## Finding the biaxial strain in the (010) plane at which SnSiO4 (C2) attains a chosen density

Using LDA in CP2K 2026.2, I searched for the biaxial strain in the (010) plane at which the calculated density of SnSiO4 (C2) equals 3.40 g/cm³ to within 0.01 g/cm³. Calculations can be carried out only at the following settings: 0, +1, +2 and +3 %.

The initial calculation at 0 % resulted in 3.54 g/cm³. The value obtained so far was too high. Since stretching a crystal usually lowers its density, I chose +2 % as the next setting, which gave 3.44 g/cm³. The last two runs, joined by a straight line, point to about +2.8 %. At +3 %, the closest available setting, I obtained 3.40 g/cm³. The result agrees with the target within the tolerance, and the search was complete after three runs.